**Worked example: the strain along [100] under uniaxial stress at which ZrO2 (Pca2_1) reaches a given density**

Here the strain along [100] under uniaxial stress is varied until the density of ZrO2 (Pca2_1) lies within 0.01 g/cm³ of 6.01 g/cm³. Every run uses PBEsol and the program SIESTA. We are restricted to the settings -2.4, -1.2, 0, +1.2 and +2.4 %, since runs are possible at these and at no others.

We begin at 0 % and obtain 6.05 g/cm³. It is known that stretching a crystal usually lowers its density. With the present result too high, that points us towards +2.4 %, and the calculation there gives 5.98 g/cm³. The straight line through the last pair of points crosses the target at about +1.4 %, so the next run is at +1.2 %, the nearest setting. It yields 6.01 g/cm³. This meets the target of 6.01 g/cm³ within the tolerance, and the search ends after three runs.